The question is which biaxial strain in the (100) plane brings the minimum direct gap of Mg2VGaP4 (I-4) to 0.764 eV, within 0.007 eV. Calculations with r2SCAN+D3(BJ)-ATM in the unnamed code answer it. Runs are possible only at -1, 0, +1 and +2 %.

Starting at 0 % yields 0.746 eV. The value is too low, and one run gives no direction. So the next run is at +2 %. It gives 0.632 eV.

Wrong direction. The next setting, -1 %, lies on the other side. It yields 0.764 eV. The result lies within the tolerance. No further runs are needed.